This section describes a search among 11 crystals that contain scandium for a mean nearest-neighbour distance of 2.094 Å, allowing 0.030 Å. Candidates are calculated one at a time with LAK in VASP. For every candidate we already know the mean atomic mass, as given in the following table.

```
candidate         structure  mean atomic mass (u)
Sc3TlC                Pm-3m                    70
YSc2InN4               P2/m                    44
La2ScAlO6               R-3                    45
KScZr2O6               Amm2                    36
ScBiO3     cubic perovskite                    60
ScInO3                  R3m                    42
ScNiSb         half-Heusler                    75
LuSc2AlO6             P-6m2                    39
ScTi5                 P-62m                    47
ScN               rock salt                    29
Sc2Sn2O7               C2/m                    40
```

To guide the choice, we rely on earlier results for crystals that contain scandium: in these, a higher mean atomic mass is mostly found together with a larger mean nearest-neighbour distance.

We begin with Sc2Sn2O7, whose mean nearest-neighbour distance comes out at 1.981 Å. Since the value is too low, we choose YSc2InN4, which has a higher mean atomic mass of 44 u. The calculation yields 2.310 Å. The linear estimate from the last two results is a mean atomic mass of about 41 u. Among the remaining crystals, ScInO3, with 42 u, is nearest, and its value is 2.105 Å. This crystal therefore meets the target of 2.094 Å within the tolerance, and the search ends after three runs.